I searched for the pressure that gives La2PdO4 (I4/mmm) a mean nearest-neighbour distance of 2.244 Å, accepting a deviation of 0.002 Å. All runs used PET-OMat-S with UPET. No settings other than 0, 2, 4, 6 and 8 GPa can be used for the runs.

At 2 GPa, the calculation gives 2.236 Å.
At this point the result is too low. It is known that pressure usually brings the atoms closer together, so the search moves to 0 GPa. This gives 2.244 Å.
With the result inside the tolerance, the search stops at this point.